**Adjusting the thickness of a hydrogen-capped film with (311) faces to set the ionisation energy of Si (diamond)**

For Si (diamond), the question is which thickness of a hydrogen-capped film with (311) faces brings the ionisation energy to 5.673 eV, within 0.030 eV. Runs with HSE06 in the unnamed plane-wave code settle it. We are restricted to the settings 6.6, 9.8, 13.1 and 16.4 Å, since these are the only ones for which calculations can be run.

At 16.4 Å, the starting point, the result is 5.149 eV. Because the opening run used a setting at the end of the range and fell short, every remaining candidate lies on a single side of it. We take 9.8 Å next and obtain 5.380 eV. This is closer, but not yet close enough. Going further in the same direction, to 6.6 Å, we obtain 5.676 eV. This lies within the tolerance of the target, so the search ends after three runs.